Among 8 crystals with the rutile structure that contain oxygen, a crystal with a band gap of 1.701 eV, to within 0.070 eV, was sought. Candidates were calculated one after another with PBEsol, using GPAW. The calculations used structures that had previously been relaxed with r2SCAN. The following table gives the mean atomic mass of each candidate, which was known before the search began.

<table>
<tr><th>candidate</th><th>mean atomic mass (u)</th></tr>
<tr><td>SnO2</td><td>50.2</td></tr>
<tr><td>TiO2</td><td>26.6</td></tr>
<tr><td>RuO2</td><td>44.4</td></tr>
<tr><td>IrO2</td><td>74.7</td></tr>
<tr><td>PbO2</td><td>79.7</td></tr>
<tr><td>GeO2</td><td>34.9</td></tr>
<tr><td>SiO2</td><td>20.0</td></tr>
<tr><td>NbO2</td><td>41.6</td></tr>
</table>

Among crystals with the rutile structure that contain oxygen, a higher mean atomic mass had been found mostly to go with a smaller band gap in earlier results. The search made use of this trend. The search began with NbO2, which gave a band gap of 0.000 eV. The value lay below the target, so the search moved to a lower mean atomic mass. For SiO2, with 20.0 u, the calculation gave 5.263 eV. A linear estimate based on the last two results gave a mean atomic mass of about 34.6 u. The candidate GeO2, with 34.9 u, was closest and resulted in 1.439 eV. Being too low, the result led to the choice of TiO2, a crystal with a lower mean atomic mass of 26.6 u, which yielded 1.724 eV. This result identified the crystal that had been sought, after four runs.